Which of 9 crystals of space group P6/mmm has a bulk modulus of 132 GPa, within 7 GPa? To find out, the bulk modulus was calculated for one candidate after another with PBEsol in the unnamed plane-wave code.

The volume per atom of each candidate is already known from earlier calculations and is listed in the table below.

```
candidate  volume per atom (Å³)
Ta4Al3                     16.3
ThRu3Si2                   16.1
ThSi2                      19.9
TiNbB4                      8.7
ZrNbB4                      9.6
HfNbB4                      9.4
Mn3Ge2Sn                   15.4
WS3                        27.3
LuRu3Si2                   15.5
```

Among crystals of space group P6/mmm, previous results show that the bulk modulus is mostly lower where the volume per atom is larger, so the choice was guided by the volume per atom.

The calculation for HfNbB4, the first candidate, gives 281 GPa. Since the result is too high, I moved to ThSi2, whose volume per atom is larger at 19.9 Å³, and this gives 117 GPa. The result falls short of the target, so Ta4Al3 was chosen for its smaller volume per atom (16.3 Å³). It gives 181 GPa. The closest result obtained was 117 GPa, for ThSi2. According to the trend in the results and the guiding rule, a volume per atom between 16.3 Å³ and 19.9 Å³ would be needed, but no candidate left to try had a value in that range, and so the search was brought to an end at this point.